Matching a wanted formation energy among crystals of three elements

Among 12 crystals of three elements, we look for one whose formation energy is -2.6901 eV/atom, give or take 0.1000 eV/atom, using SevenNet-l3i5 in SevenNet 0.13.0 to calculate one candidate after another. What is known in advance is the mean atomic mass of each candidate, given in the following table.

```
candidate         mean atomic mass (u)
Fe3Se2S (P-3m1)                  59.59
RuPbO3 (I4/mcm)                  71.25
ZrTiO4 (P2/c)                    33.85
ZrTiS4 (P2_1/m)                  44.56
ZrHf3Si8 (C222)                  70.95
MgCd4O5 (P6_3mc)                 55.39
NbAlO4 (Cmmm)                    30.65
Sn2PbS3 (P-3m1)                  90.13
B5SbAs4 (R3m)                    47.55
ScVMo2 (P2/m)                    71.95
WMo3Si8 (Immm)                   58.03
CoNi2B3 (Amm2)                   34.79
```

A pattern from earlier results for crystals of three elements helps here: those whose mean atomic mass is higher mostly have a formation energy that is higher.

We begin with RuPbO3. Its formation energy comes out as -0.9214 eV/atom. The result is too high. Aiming lower, we pick a candidate with a lower mean atomic mass, namely ZrTiS4 with 44.56 u, and obtain -1.2984 eV/atom. Since the result is too high, the search turns to NbAlO4, whose mean atomic mass is lower at 30.65 u. Its result is -2.6755 eV/atom. That matches the target of -2.6901 eV/atom within the tolerance, so the search ends with this crystal.